The target is an effective electron mass of 0.14 mₑ, within 0.02 mₑ, among 12 crystals that contain gallium. We evaluate the candidates singly with PBEsol in CP2K 2026.2. A relaxation with r2SCAN precedes these calculations and fixes the structures.

From earlier calculations, the minimum direct gap of each candidate is known:

```
candidate          minimum direct gap (eV)
Ga2O3 (Pbcn)                         2.465
AlGa2In3P6 (Pm)                      1.022
AlGaIn3P5 (R3m)                      0.707
GaPbBO4 (Pnma)                       3.232
AlGa4InN6 (P3m1)                     0.823
Y5GaN6 (Amm2)                        0.663
GaCuW2O8 (C2/c)                      0.869
SrGaBO4 (Pnma)                       3.703
Al5GaN6 (Amm2)                       2.837
GaSnBO4 (Pnma)                       3.057
AlGa5N6 (R3)                         2.176
Ba3GaPO7 (P6_3mc)                    3.253
```

The choice follows a trend in earlier results for crystals that contain gallium: a larger minimum direct gap usually comes with a larger effective electron mass.

1. We begin with AlGaIn3P5, which gives 0.09 mₑ.
2. Since the value lies below the target, we choose a larger minimum direct gap and calculate AlGa4InN6 (0.823 eV), which gives 0.15 mₑ.

This crystal meets 0.14 mₑ, and the search concludes.